**Finding the thickness of a film with (010) faces that gives AlInAsP (Pm) a chosen electron affinity**

At which thickness of a film with (010) faces does the electron affinity of AlInAsP (Pm) reach 4.305 eV, within 0.030 eV? Calculations with PBEsol in GPAW answer this. Calculations are available only at the following settings: 6.1, 10.2, 14.3 and 18.4 Å.

We start at 14.3 Å and obtain 4.408 eV. The value is too high. Since one run cannot tell us in which direction to move, we try a second setting, 18.4 Å, and obtain 4.315 eV. That is close enough to 4.305 eV, and the search stops after two runs.